We are looking among 13 films with (11-20) faces that contain sulfur for one with an electron affinity of 3.857 eV, give or take 0.070 eV. Each candidate is calculated separately with HSE06@PBE in GPAW. The crystal structures were relaxed beforehand with PBEsol, a different method from the one used here.

We already have the band gap for all candidates from earlier calculations. Here they are.

```
candidate         crystal structure   film  band gap (eV)
Zn2CdHgS4(11-20)               P3m1  7.9 Å          2.781
BaZrS3(11-20)                  P3m1  4.5 Å          3.821
CsLuS2(11-20)              P6_3/mmc  3.9 Å          4.032
MgZnCd2S4(11-20)               P3m1  4.0 Å          3.822
CdHgS2(11-20)                   R3m  6.2 Å          2.156
Pb2TeS(11-20)                  P3m1  4.3 Å          1.630
Pb3TeSeS(11-20)                P3m1  6.5 Å          0.896
CdS(11-20)                 wurtzite  4.1 Å          3.290
CaMgS2(11-20)                  R-3m  7.7 Å          3.309
Pb2SeS(11-20)                  P3m1  7.6 Å          2.114
ZnHgSeS(11-20)                  R3m  4.1 Å          2.660
Mg2SeS(11-20)                  R-3m  9.4 Å          2.054
Mg3HgTe3S(11-20)               P3m1  8.9 Å          2.435
```

We can use what is known for films with (11-20) faces that contain sulfur. In earlier results, those with a larger band gap mostly had a smaller electron affinity, so that is how we pick. The first candidate is Pb2SeS(11-20), and its electron affinity comes out as 2.899 eV. The result falls short, so we pick Pb2TeS(11-20), whose band gap is smaller at 1.630 eV. We get 3.448 eV. A linear estimate through the last two points suggests a band gap near 1.269 eV. Pb3TeSeS(11-20), with 0.896 eV, is the nearest candidate left, and it gives 3.896 eV. This is the crystal we were after, found after three runs.